## Searching films with (10-10) faces for a wanted ionisation energy

Task: which of 11 films with (10-10) faces has an ionisation energy of 6.1 eV, within 0.1 eV? We calculate the ionisation energy with PBEsol in GPAW, one candidate at a time. We did not relax the structures with the same method. The relaxation was done before, with PBE.

Earlier calculations give the band gap of each candidate. The table lists them.

| candidate | crystal structure | film | band gap (eV) |
|---|---|---|---|
| CdTe(10-10) | wurtzite | 4.0 Å | 1.9 |
| MgTe(10-10) | wurtzite | 16.0 Å | 2.3 |
| Ga3InN4(10-10) | – | 11 Å, In at the surface | 0.4 |
| Zn4S3O(10-10) | – | 13 Å, O at the surface | 1.5 |
| LiCl(10-10) | – | 14 Å, Cl at the surface | 5.7 |
| Al5GaAs6(10-10) | P31m | 6.1 Å | 0.9 |
| SiGe(10-10) | wurtzite | 6.8 Å, H-capped | 1.1 |
| ScGaN2(10-10) | R-3m | 3.6 Å | 0.6 |
| Si(10-10) | P6_3/mmc | 13.3 Å, H-capped | 0.6 |
| ZnS(10-10) | wurtzite | 6.7 Å | 2.3 |
| InN(10-10) | wurtzite | 12.4 Å | 0.3 |

We use a trend from earlier results. In films with (10-10) faces, a larger band gap usually comes with a higher ionisation energy.

For SiGe(10-10), the first candidate, the ionisation energy is 4.5 eV. Too low. We move to a larger band gap and choose ZnS(10-10), whose band gap is 2.3 eV. The result is 6.1 eV. So this crystal is the one we wanted. We stop.